Here the question was which of 12 films with (101) faces reaches a work function of 3.54 eV, to within 0.07 eV. The candidates were done one after another with r2SCAN in VASP.

From earlier calculations, the mean nearest-neighbour distance of each candidate is already known:

<table>
<tr><th>candidate</th><th>crystal structure</th><th>film</th><th>mean nearest-neighbour distance (Å)</th></tr>
<tr><td>YTi2S4I(101)</td><td>P4/mmm</td><td>12.4 Å</td><td>2.419</td></tr>
<tr><td>CuO(101)</td><td>P4_2/mmc</td><td>12.6 Å</td><td>1.888</td></tr>
<tr><td>W2B(101)</td><td>I4/mcm</td><td>5.4 Å</td><td>2.295</td></tr>
<tr><td>PtS(101)</td><td>P4_2/mmc</td><td>6.0 Å</td><td>2.277</td></tr>
<tr><td>TlNi2S2(101)</td><td>I4/mmm</td><td>3.6 Å</td><td>2.324</td></tr>
<tr><td>BaIr2B2(101)</td><td>I4/mmm</td><td>7.4 Å</td><td>2.228</td></tr>
<tr><td>PtO(101)</td><td>P4_2/mmc</td><td>8.0 Å</td><td>2.010</td></tr>
<tr><td>Al3Ru2(101)</td><td>I4/mmm</td><td>12.0 Å</td><td>2.509</td></tr>
<tr><td>TiSb2(101)</td><td>I4/mcm</td><td>10.8 Å</td><td>2.812</td></tr>
<tr><td>Hf2Ge(101)</td><td>I4/mcm</td><td>10.2 Å</td><td>2.748</td></tr>
<tr><td>NiSi(101)</td><td>P4/mmm</td><td>10.1 Å</td><td>2.399</td></tr>
<tr><td>Zr2Fe(101)</td><td>I4/mcm</td><td>8.3 Å</td><td>2.527</td></tr>
</table>

The choice is guided by earlier results for films with (101) faces: in those, a larger mean nearest-neighbour distance mostly came with a smaller work function. Starting with PtO(101), the calculated work function is 5.52 eV. The value is too high. Going to a larger mean nearest-neighbour distance leads to Hf2Ge(101) at 2.748 Å, which gives 3.51 eV. That is close enough to 3.54 eV, so the search stops with this crystal.